At which biaxial strain in the (001) plane does the density of Al2GaIn5N8 (Cm) reach 6.063 g/cm³, within 0.010 g/cm³? We answer this with CHGNet 0.3.0 calculations in the chgnet package. The setting must come from the list -3.6, -2.4, -1.2 and 0 %, as these are the only values at which a run is possible.

We start the search at -1.2 %, which gives 6.100 g/cm³. The value so far is too high. Since stretching a crystal usually lowers its density, the next run moves to 0 %, which gives 6.029 g/cm³. No available setting meets the target of 6.063 g/cm³. It lies between the results for the neighbouring settings -1.2 % and 0 %, but both miss the tolerance. The search reports 0 % as the closest, with 6.029 g/cm³, and a linear interpolation places the target at about -0.6 %.